# Finding the shear strain between [001] and [110] that gives Mg2SiO4 (spinel) a target maximum zone-centre phonon frequency without LO shift

At which shear strain between [001] and [110] does the maximum zone-centre phonon frequency without LO shift of Mg2SiO4 (spinel) reach 801 cm⁻¹, within 1 cm⁻¹? You answer this with PBE calculations in the unnamed code. You can run the calculation only at 0, +1.8, +3.6 and +5.4 %.

At 0 %, the first calculation yields 791 cm⁻¹. The first value is too low, and the setting behind it already lies at the edge of the range. The remaining candidates all lie on one side, and +1.8 % comes next. It yields 793 cm⁻¹. The value moved toward the target but did not reach it. You continue to +5.4 % and get 801 cm⁻¹. The value is within the tolerance, and the search ends after three runs.

Here are all the runs so far, listed in the order in which they were done.

```
strain (%)  max. phonon at Γ, no LO shift (cm⁻¹)
0                                            791
1.8                                          793
5.4                                          801
```